Question: which biaxial strain in the (001) plane gives Si (C2/m) a mean nearest-neighbour distance of 2.3541 Å, to within 0.0006 Å? Runs with the unnamed code at the PBE level settle it. The calculations are limited to -0.8, 0, +0.8 and +1.6 %.

The first run, at 0 %, gives 2.3500 Å. The value so far is too low. Since stretching a crystal usually moves its atoms apart, the next setting is +1.6 %, which gives 2.3587 Å. A straight line through the last two runs reaches the target near +0.75 %. The nearest available setting, +0.8 %, gives 2.3543 Å. That is within tolerance, so no further run is needed. The search took three runs.